Objective: a band gap of 0.75 eV ± 0.10 eV among 11 crystals of three elements. Method: PBE in Quantum ESPRESSO, one candidate per run.

The table below gives the mean atomic mass of every candidate, known in advance.

```
candidate         mean atomic mass (u)
Cd3TeS2 (P3m1)                   88.16
Y2Ni12As7 (P-6)                  66.98
MnCr2O4 (spinel)                 31.85
LiSbF4 (R-3m)                    34.12
Ga3AlN4 (Pm-3m)                  36.52
ZnGa2Te4 (Ama2)                 102.18
Si5Ge3C2 (I-4m2)                 38.23
RbHO (Cmcm)                      34.16
Zr4HfS10 (R-3m)                  57.60
Zn2SeS (Pmc2_1)                  60.45
Ca3PbO (Pm-3m)                   68.69
```

Among crystals of three elements, a higher mean atomic mass has mostly gone with a smaller band gap in earlier results, and the search uses this to choose the next candidate.

First candidate: Zr4HfS10. Calculated band gap: 0.00 eV. The result is too low. Si5Ge3C2, with a lower mean atomic mass (38.23 u), follows and gives 0.00 eV. The value falls short of the target. Next is MnCr2O4, which has a lower mean atomic mass (31.85 u). Result: 1.22 eV. The last two results, joined by a straight line, point to a mean atomic mass of roughly 34.31 u. Next: RbHO (34.16 u), result 2.86 eV. Against the rule of thumb, the result for RbHO increased the distance to the target. Mean atomic mass does not account for everything, so further candidates are calculated. Since the result is above target, Ga3AlN4 is chosen for its higher mean atomic mass of 36.52 u. It gives 0.69 eV. This is the crystal that was looked for, and the search ends.